At which strain along [1-100] under uniaxial stress does the transverse strain of TiSeS (P-3m1) reach −0.20 %, within 0.04 %? This is answered with PBE+D3(BJ) calculations in VASP. Only the following settings can be run: -2, -1, +1 and +2 %.

A first calculation at −1 % gives 0.20 %. So far the result is too high. From physics we know that a crystal that is stretched in one direction usually shrinks across it. Following that, the next run is at +2 %, which gives −0.37 %.

Drawing a straight line through the last two points puts the target near +1.1 %. We run at +1 %, the closest setting, and get −0.19 %. With this, the target −0.20 % is met within the tolerance. The search is complete.